For SrSc2SnO6 (R32), which pressure brings the density to 5.238 g/cm³, within 0.020 g/cm³? We calculate it with PBE, using GPAW 26.7.0. Any run has to use one of 0, 4, 8 and 12 GPa. Settings in between are not available.

The first run, at 0 GPa, gives 4.917 g/cm³.
The value so far is too low. Since pressure raises the density, the next setting to try is 8 GPa, and it gives 5.228 g/cm³.
That lands within the tolerance around the target 5.238 g/cm³, and we stop.